## Selection of a crystal by mean nearest-neighbour distance from crystals that contain potassium

Among 13 crystals that contain potassium, we search for one with a mean nearest-neighbour distance of 2.1231 Å, within 0.0300 Å. Candidates are calculated one at a time with MACE-MPA-0 in MACE 0.3.16. For all candidates, the mean atomic mass is known beforehand:

```
candidate	mean atomic mass (u)
KSrSnBiO6 (F-43m)	55
K3Cd2Cl7 (I4/mmm)	49
KHf2BiS6 (P4/mmm)	80
KLi2CuO2 (I4mm)	25
KZn4PO3 (P-6m2)	42
KLaHf2O6 (I-42m)	63
K3Ta2NbO9 (P4/mmm)	48
K2NbCuO4 (P-6m2)	37
RbKLa2Te4 (C2/m)	114
K2CdSe2O6 (R-3m)	40
K2MgGeO4 (F-43m)	30
KOs2S6 (Fd-3m)	68
KLuZnH6 (P3m1)	32
```

Earlier results for crystals that contain potassium show that those with a higher mean atomic mass mostly have a larger mean nearest-neighbour distance, which guides the choice.

1. First, KOs2S6 is calculated: 2.4491 Å.
2. This is too high, so a crystal with a lower mean atomic mass is next: K3Ta2NbO9, at 48 u. It gives 2.1838 Å.
3. A linear estimate from the last two results gives a mean atomic mass of about 43 u. The closest remaining candidate, KZn4PO3 at 42 u, yields 2.1136 Å.

This lies within tolerance, so this crystal is the one sought.